# Finding the pressure that gives RbAgI2 (P-3m1) a chosen lattice parameter c

This search looks for the pressure that gives RbAgI2 (P-3m1) a lattice parameter c of 7.811 Å ± 0.007 Å. The runs are made with PBEsol in Quantum ESPRESSO. The available settings are limited to 0, 1, 2, 3 and 4 GPa.

The search begins at 3 GPa, which gives 7.834 Å. So far the value is too high. It is known that pressure usually shortens the lattice parameters. This points to 4 GPa as the next setting. The result is 7.798 Å. The target 7.811 Å is bracketed by two neighbouring settings, 3 GPa and 4 GPa. Both results lie outside the tolerance. So no setting is found. The closest is 4 GPa, which gives 7.798 Å. Linear interpolation suggests about 3.6 GPa.